Calculations with LDA (VWN) in FLEUR are used to find the thickness of a film with (11-20) faces at which the density of states near the Fermi level of TaN (WC type) equals 0.51 states/eV per atom to within 0.01 states/eV per atom. Structural relaxation had already been done with LDA, and the calculations use those structures. Within this work, runs are possible at 4.4, 5.8, 7.3 and 8.7 Å and at no other settings.

The first run, at 7.3 Å, gives 0.53 states/eV per atom. Since the value is too high and one run alone cannot show the direction, a second run follows at 4.4 Å, giving 0.98 states/eV per atom. With the last step in the wrong direction, 8.7 Å on the other side comes next, giving 0.51 states/eV per atom. Since this result is close enough to the target of 0.51 states/eV per atom, the search ends.